We want to find the strain along [010] under uniaxial stress at which SiGe3O8 (C2) has a transverse strain of 0.33 %, give or take 0.03 %. To find it, we run PBEsol calculations in VASP. The available settings are limited to -2, -1, +1 and +2 %.

Our first try is at +1 %, which gives −0.14 %. Our current value is too low, and a crystal that is stretched in one direction usually shrinks across it. The search therefore moves to −2 %, which gives 0.35 %.

The result is close enough to the target, so we are done after two runs. If we interpolate between the runs, the value would be exactly 0.33 % at roughly −1.88 %.